The aim is to find the biaxial strain in the (001) plane at which ZrTi2Pb3O9 (Pm) has a density of 7.875 g/cm³, to within 0.010 g/cm³. Calculations were performed with PBEsol using GPAW. Results exist for the settings 0, +0.75, +1.5 and +2.25 % only. Intermediate settings were not computed.

Starting at 0 %, the value obtained is 8.012 g/cm³. As stretching a crystal usually lowers its density, and the value obtained so far was too high, the search continued with +0.75 %. The result was 7.944 g/cm³. From the last two points, a linear estimate puts the target at roughly +1.51 %. The nearest setting is +1.5 %, where the result is 7.871 g/cm³. The search therefore ends, having required three runs in total.